Question: which of the 9 crystals that contain zirconium has a formation energy of −1.391 eV/atom, within 0.020 eV/atom? The formation energy is calculated with PET-MAD-S 1.6 in UPET, one candidate at a time.

For each candidate, the volume per atom is already available from earlier calculations:

\begin{tabular}{lrr}
\hline
candidate & structure & volume per atom (Å³) \\
\hline
ZrHfTi2N2 & Pm & 13.948 \\
Zr5SiN8 & I-4 & 13.248 \\
ZrHf2Ti2N5 & R3m & 10.908 \\
Zr2HfN4 & Imma & 13.370 \\
Zr2AlSb3 & P-4m2 & 22.841 \\
Zr2HfN3 & P2\_1/m & 11.995 \\
ZrHfTi3N5 & Imm2 & 10.570 \\
ZrHfN2 & C2/m & 11.779 \\
Zr4Ta3N7 & C2/m & 11.501 \\
\hline
\end{tabular}

Among crystals that contain zirconium, a larger volume per atom has mostly gone with a higher formation energy in earlier results. The choice of candidate follows this trend.

First, ZrHfTi3N5. Result: −1.935 eV/atom.

The result falls short of the target. Next: ZrHfTi2N2, whose volume per atom is larger (13.948 Å³). Result: −1.400 eV/atom.

This meets the target of −1.391 eV/atom, so the search ends with this crystal.